# The lattice parameter b of AlGa5AsP5 (Cm) as a function of pressure: work so far

For AlGa5AsP5 (Cm), the task is to tune the pressure until the lattice parameter b is 3.822 Å, within 0.001 Å. Each setting is calculated with MACE-MPA-0 in MACE. The available settings are 0, 0.5, 1 and 1.5 GPa, and any answer must come from this list.

The search begins at 0 GPa, with a result of 3.839 Å.

Our current value was too high. Physics helps here: pressure usually shortens the lattice parameters. That fixes the side of the next setting, 1 GPa, and the run there gave 3.822 Å. The value is within the tolerance, and we stopped the search at this point, after two runs in total.